For WMo3O12 (single layer), we search for the biaxial strain in its plane that gives an effective hole mass of 1.412 mₑ within 0.009 mₑ, using GLLB-SC in GPAW. Before these calculations, we relax all crystal structures with r2SCAN. Runs exist only at the following settings: -2, -1, 0 and +1 %.

We start at 0 % and obtain 1.389 mₑ. Since the value is too low and one run gives no direction, the next run goes to -2 %. It returns 1.250 mₑ. Since the result moves away from the target, the next run goes to +1 %, on the other side. It gives 1.433 mₑ. No setting meets the target. The results at 0 % and +1 %, two neighbouring settings, bracket 1.412 mₑ, but neither lies within the tolerance. The closest is +1 %, with 1.433 mₑ, and a straight line between the two results reaches the target at about +0.5 %.